KIn9Co2 (P6/mmm): the biaxial strain in the (10-10) plane is sought at which the density of states near the Fermi level equals 0.294 states/eV per atom within 0.003 states/eV per atom. Runs use PBEsol in Quantum ESPRESSO. The available settings are limited to -3, -1.5, 0, +1.5 and +3 %.

At -1.5 % the result is 0.303 states/eV per atom. The result exceeds the target, but one point does not fix the direction. Second run at -3 %: 0.295 states/eV per atom. This meets the target of 0.294 states/eV per atom within tolerance, so no further runs are needed.